For BN (P6_3/mmc), find the pressure at which the lattice parameter a comes to 2.4963 Å within 0.0008 Å. Each run is a calculation with rev-vdW-DF2 in VASP 6.6.1. The setting must be one of 0, 2, 4 and 8 GPa, as no other runs are possible.

Starting at 0 GPa, the result is 2.5110 Å. The value so far is too high. Since pressure usually shortens the lattice parameters, the next setting is 4 GPa, which gives 2.5029 Å.

From the last two runs, a linear estimate gives about 7.3 GPa. Of the settings available, 8 GPa is nearest: 2.4959 Å. That result is close enough to the target of 2.4963 Å, and the search stops after three runs.